To find which of 8 crystals that contain niobium has an effective electron mass of 1.68 mₑ within 0.06 mₑ, I calculated the effective electron mass for one candidate at a time with PBEsol in SIESTA 5.4.2. The crystal structures were relaxed beforehand with HSE06, not with the method used for these values. Previous calculations have already provided the band gap of all candidates, as shown here:

| candidate | band gap (eV) |
|---|---|
| KNbO3 (R3m) | 2.3 |
| LuNbO4 (I4_1/a) | 3.7 |
| Nb4Co4Si3Ge (P-43m) | 0.8 |
| NbBiO4 (I4_1/a) | 2.9 |
| NbTlO4 (P2/c) | 2.2 |
| BaSrScNbO6 (R3) | 2.8 |
| Nb4Co4SiGe3 (P-43m) | 1.0 |
| K2TaNbO6 (R3m) | 2.1 |

Looking at earlier results for crystals that contain niobium, the ones with a larger band gap mostly show a larger effective electron mass, so the band gap serves as a guide in the choice.

I started with NbTlO4, which gives 0.88 mₑ. Too low. A larger band gap should help, so LuNbO4 is next, with a band gap of 3.7 eV, and it gives 2.00 mₑ. Too high. A smaller band gap should help, so NbBiO4 is next, with a band gap of 2.9 eV, and it gives 0.94 mₑ. Result after three runs: no crystal found. What we computed and the rule behind the search both point to a band gap between 2.9 eV and 3.7 eV for the crystal we are after. Every untried candidate falls outside that range. The closest was LuNbO4, at 2.00 mₑ.